# Finding the biaxial strain in the (001) plane that gives WMoSe2S2 (Pm) a chosen band gap

My aim was to find the biaxial strain in the (001) plane for which the band gap of WMoSe2S2 (Pm) comes to 0.639 eV with an accuracy of 0.040 eV. I did this with LDA in PySCF. All structures were taken from an earlier relaxation with r2SCAN+D3(BJ). My calculations are limited to the settings -3, -1.5, 0, +1.5 and +3 %.

I began with a run at 0 %, which gave 0.846 eV. The value was above the target, but with only one run I did not know in which direction to change the setting. I therefore tried -3 % next and got 0.956 eV. To correct the wrong direction of the last step, I ran +1.5 % next and obtained 0.716 eV. A straight line through the last two runs reaches the target at about +2.9 %. The nearest setting I could use was +3 %, and it gave 0.502 eV. Neither +1.5 % nor +3 % gives a result within the tolerance of the target, although the target of 0.639 eV lies between their results and the two settings are neighbours. The best I could get was 0.716 eV with +1.5 %. A straight line between the two results reaches the target at roughly +2.0 %.